To find the biaxial strain in the (001) plane at which NiPdPtRu3 (Pmm2) has a density of states near the Fermi level of 1.445 states/eV per atom (within 0.005 states/eV per atom), calculations were run with rSCAN using VASP 6.6.1. All crystal structures in this set come from an earlier relaxation with PBE. The settings covered by the runs are -1, 0, +1 and +2 %. No other settings can be checked with this data.

The first setting tried is 0 %, and the result is 1.413 states/eV per atom. That is too low, but one result alone does not tell which way to move. So the next run is at +1 %, which gives 1.448 states/eV per atom.

The result is within the tolerance, so the search stops here. Interpolated between the runs, the point where the value is exactly 1.445 states/eV per atom lies at about +0.91 %.